A crystal with an effective electron mass of 0.306 mₑ, within a tolerance of 0.010 mₑ, is sought among 10 crystals of four elements. Calculations are performed one crystal at a time, with r2SCAN in VASP 6.6.1.

For each candidate, the band gap has been obtained in earlier calculations. These values are listed here.

| candidate | structure | band gap (eV) |
|---|---|---|
| Sr3ZrHfO7 | I4mm | 3.9 |
| Mg2ZrTiO6 | P4/mmm | 1.3 |
| LaMgInO4 | I4mm | 2.1 |
| MgZnSi2As4 | I-4 | 1.5 |
| GaBiTeO6 | P312 | 2.8 |
| Sc2ZnGeO6 | P-6m2 | 0.5 |
| Y5Sc3In4N12 | I-4m2 | 0.9 |
| ScAlTl2F8 | I4/mmm | 4.8 |
| YScB2O6 | R-3 | 5.2 |
| HfZn2SnO6 | R3 | 3.4 |

The choice of candidates is guided by earlier results for crystals of four elements, in which a larger band gap mostly goes with a larger effective electron mass. Starting with MgZnSi2As4, a value of 0.377 mₑ was obtained. As the last result is too high, Mg2ZrTiO6, with a smaller band gap (1.3 eV), was calculated next and gave 0.325 mₑ. Since the value was above the target, Y5Sc3In4N12 was tried next, with a smaller band gap of 0.9 eV. The result was 0.302 mₑ. A suitable crystal has been found in Y5Sc3In4N12, with 0.302 mₑ, after three runs in total.